# Screening of point defects in crystals that contain oxygen for a target defect formation energy

PBEsol calculations in VASP 6.6.1 are used to identify, among 10 point defects in crystals that contain oxygen, a crystal whose defect formation energy equals 3.23 eV within 0.50 eV. One candidate is calculated at a time. Values of the outward shift of the neighbours from earlier calculations are given below for all candidates.

| candidate | crystal structure | defect | mean outward shift of neighbours (Å) |
|---|---|---|---|
| LiAlO2 | R-3m | O vacancy, −0.75% biaxial strain in the (0001) plane, cell of 27 atoms | 0.01 |
| HfTiO4 | P2_12_12 | Hf vacancy, cell of 23 atoms | 0.13 |
| CdH2O2 | – | O vacancy, sheet, cell of 34 atoms | -1.24 |
| ScTaO4 | Pc | Ta-on-Sc antisite, cell of 24 atoms | -0.06 |
| SiGeO4 | Cmmm | Si vacancy, cell of 47 atoms | 0.13 |
| IrRuW2O8 | Cmm2 | Ir-on-W antisite (site 2 of 2), cell of 24 atoms | 0.05 |
| SiPbO3 | cubic perovskite | Si-on-Pb antisite, cell of 40 atoms | -0.05 |
| Li2TaSbO6 | R3 | Li vacancy (site 1 of 2), cell of 39 atoms | 0.09 |
| YTaO4 | P2/c | O vacancy (4-fold site), cell of 23 atoms | -0.03 |
| ScAl3O6 | Cm | O vacancy (next to 2 Al and 1 Sc), cell of 29 atoms | -0.02 |

In previous results for point defects in crystals that contain oxygen, the outward shift of the neighbours and the defect formation energy tend to rise together, so a larger outward shift of the neighbours is taken to indicate a higher defect formation energy when candidates are selected.

The first candidate, the O vacancy in YTaO4, yields a defect formation energy of 6.06 eV. The result lies above the target, and the next candidate is therefore the Ta-on-Sc antisite in ScTaO4, whose outward shift of the neighbours is smaller at -0.06 Å. A value of 3.75 eV is obtained. Since this result is too high, a crystal with a smaller outward shift of the neighbours is selected next: the O vacancy in CdH2O2, with -1.24 Å, which gives 3.20 eV. The target of 3.23 eV is thus met by this crystal, and no further candidates were examined.